Among 16 films with (110) faces that contain oxygen, a crystal with an ionisation energy of 8.02 eV, within 0.10 eV, was sought. Candidates were calculated one after another with HSE06@PBE in GPAW 26.7.0. These calculations were based on structures that had earlier been relaxed with PBEsol. Values of the band gap for all candidates came from earlier calculations and are shown below.

| candidate | crystal structure | film | band gap (eV) |
|---|---|---|---|
| Mg2P2O7(110) | C2/m | 15.0 Å | 6.831 |
| Y2Si2O7(110) | C2/m | 10.7 Å | 5.938 |
| MgZnO2(110) | P4/mmm | 10.6 Å | 3.012 |
| Ba2LiReO6(110) | Fm-3m | 11.4 Å | 3.339 |
| LaSO(110) | Cmce | 10.7 Å | 2.825 |
| Lu2Si2O7(110) | C2/m | 10.6 Å | 5.927 |
| HfSiO4(110) | I4_1/amd | 4.7 Å | 5.787 |
| Si4PN3O2(110) | – | 9 Å, P at the surface | 2.925 |
| TaGaO4(110) | I4_1/amd | 4.5 Å | 4.202 |
| SiO2(110) | rutile | 11.8 Å | 5.944 |
| SnO2(110) | rutile | 16.8 Å | 2.217 |
| Si2N2O(110) | Cmc2_1 | 18.8 Å | 5.294 |
| Ta2O5(110) | Cmmm | 11.1 Å | 4.235 |
| HfO2(110) | I4_1/amd | 5.6 Å | 5.514 |
| ZrO2(110) | I4_1/amd | 7.1 Å | 5.223 |
| ZrSiO4(110) | – | 9 Å, O at the surface | 6.404 |

The choice was guided by earlier results for films with (110) faces that contain oxygen, in which a larger band gap mostly went with a higher ionisation energy.

1. The calculation for ZrSiO4(110), the first candidate, gave 9.11 eV.
2. This was too high, so a crystal with a smaller band gap was tried next: Si2N2O(110), with a band gap of 5.294 eV. It gave 7.71 eV.
3. A straight line through the last two results gave about 5.540 eV for the band gap at the target. The candidate left closest to this was HfO2(110), at 5.514 eV, and it gave 7.96 eV.

It was thus the crystal the search had aimed at, and no further candidates were examined.